The task is to find the biaxial strain in the (10-10) plane at which Si3GeO8 (P3) has a mean nearest-neighbour distance of 1.6470 Å, to within 0.0007 Å. The mean nearest-neighbour distance is calculated with PBE in GPAW 26.7.0. Calculations can only be carried out at the following settings: -1, 0, +1 and +2 %.

The search begins with a run at 0 %, which gives 1.6423 Å. The value so far is too low. Since stretching a crystal usually moves its atoms apart, the next setting to try is +2 %, which gives 1.6513 Å. A linear estimate based on the last two runs gives about +1.0 %. Running at the nearest setting, +1 %, yields 1.6471 Å. Since this value lies within the tolerance, no further run is needed.

Here are all the runs in the sequence in which they were done.

```
strain (%)  mean nearest-neighbour distance (Å)
0                                        1.6423
2                                        1.6513
1                                        1.6471
```